**Electron affinity across films with (001) faces: locating a match**

One candidate at a time, PBEsol calculations in GPAW give the electron affinity of 11 films with (001) faces until one reaches 1.100 eV, within 0.100 eV. The band gap of every candidate is known from earlier calculations and listed below.

\begin{tabular}{lrrr}
\hline
candidate & crystal structure & film & band gap (eV) \\
\hline
PtS2(001) & Pnnm & 3.7 Å & 0.80 \\
CsCl(001) & rock salt & 6.9 Å & 4.73 \\
MgSiO3(001) & C2/m & 22.1 Å & 2.86 \\
Ca3In2As4(001) & Pnnm & 8.7 Å & 0.42 \\
NbNO(001) & P2\_1/c & 10.2 Å & 1.56 \\
Sr4H7F(001) & – & 14 Å, F at the surface & 2.99 \\
CsSbO2(001) & C2/c & 9.4 Å & 2.37 \\
Sc2SnO5(001) & – & 10 Å, O at the surface & 3.28 \\
HfGeO4(001) & P2/c & 4.9 Å & 2.63 \\
Sb2O3(001) & Pccn & 8.1 Å & 2.10 \\
Sn(001) & diamond & 13.1 Å, H-capped & 0.31 \\
\hline
\end{tabular}

For films with (001) faces, a larger band gap has mostly come with a smaller electron affinity in earlier results, and the choice uses this.

Starting with CsSbO2(001) gives 2.007 eV.

Above target, so Sc2SnO5(001) is chosen for its larger band gap of 3.28 eV. It yields 2.146 eV.

The result for Sc2SnO5(001) moved away from the target, against the rule of thumb. Band gap is not all that counts. To bring the value down, the next candidate has a larger band gap: CsCl(001) (4.73 eV). It returns 1.062 eV.

With this result, the crystal sought is identified.